### A worked example: screening crystals with the half-Heusler structure by elastic constant C44

Which of these 15 crystals with the half-Heusler structure has an elastic constant C44 of 15 GPa, to within 2 GPa? To find out, we calculate the elastic constant C44 for one candidate at a time, using PET-OMAD-S in UPET 0.3.1.

Here are the candidates together with their formation energies, taken from earlier calculations.

| candidate | formation energy (eV/atom) |
|---|---|
| AlCuRu | 0.24 |
| LiMgN | −0.72 |
| MgAgSn | −0.20 |
| LiCdN | −0.02 |
| HfAlAu | −0.54 |
| MgZnSn | −0.13 |
| MgAgSb | −0.25 |
| YAuPb | −0.73 |
| MgAgAs | −0.22 |
| ScAuSn | −0.83 |
| HfIrSb | −0.90 |
| MgAgP | −0.18 |
| TiAlAu | −0.45 |
| LiGaGe | −0.29 |
| AlInPt | −0.59 |

Earlier results for crystals with the half-Heusler structure show that those with a higher formation energy mostly have a lower elastic constant C44. We can use this to guide our choice among the candidates.

1. We start with ScAuSn, whose elastic constant C44 comes out as 55 GPa.
2. To bring the value down, a crystal with a higher formation energy is needed. MgAgSn, with a formation energy of −0.20 eV/atom, gives 24 GPa.
3. If we draw a straight line through the last two results, it reaches the target at a formation energy of roughly −0.02 eV/atom. The closest remaining candidate is LiCdN (−0.02 eV/atom), which gives 15 GPa.

We can stop here: this crystal meets the target of 15 GPa.